We seek the strain along [1-100] under uniaxial stress at which Mg2GeSnO6 (R3) has a band gap of 3.207 eV, to within 0.006 eV. The answer comes from PBEsol calculations run in Quantum ESPRESSO. No settings other than -1.6, -0.8, 0, +0.8 and +1.6 % can be run.

Starting at 0 %, the calculation returns 3.175 eV.

The value so far falls short of the target. To find the direction, a second run is made at +0.8 %, which gives 3.129 eV.

Drawing a straight line through the two latest points places the target near -0.56 %. The run is made at -0.8 %, the nearest available setting, and gives 3.196 eV.

The last change brought the value closer without reaching the target. A further step to -1.6 % gives 3.210 eV.

The target of 3.207 eV is thus met within the tolerance. The search ends after four runs.